### Picking a crystal by its elastic constant C44 from crystals of space group R-3

Among 9 crystals of space group R-3, which reaches an elastic constant C44 of 33.15 GPa to within 3.00 GPa? UPET 0.3.1 calculations with PET-OMat-S, one candidate at a time, will tell. Previous calculations provide the volume per atom for each candidate, shown in the table.

```json
[
  {"candidate": "VCrTe3", "volume per atom (Å³)": 24.658},
  {"candidate": "MgTiO3", "volume per atom (Å³)": 10.548},
  {"candidate": "NiCu5Sn6", "volume per atom (Å³)": 18.986},
  {"candidate": "Hf3Ni4", "volume per atom (Å³)": 15.155},
  {"candidate": "Li2IrMoO6", "volume per atom (Å³)": 10.274},
  {"candidate": "MnPtF6", "volume per atom (Å³)": 14.409},
  {"candidate": "Li2NbBiO6", "volume per atom (Å³)": 11.731},
  {"candidate": "Li8TaO6", "volume per atom (Å³)": 8.856},
  {"candidate": "Li2TaPO6", "volume per atom (Å³)": 9.117}
]
```

The volume per atom serves as a guide here, since earlier results for crystals of space group R-3 show that a larger volume per atom mostly comes with a lower elastic constant C44.

1. The first candidate is Li2IrMoO6, with an elastic constant C44 of 120.17 GPa.
2. The value exceeds the target, so the next candidate has a larger volume per atom. NiCu5Sn6, at 18.986 Å³, gives 41.73 GPa.
3. Since that is too high, VCrTe3, with a larger volume per atom of 24.658 Å³, is next. Result: 32.78 GPa.

This is the crystal that was looked for. Total: three runs.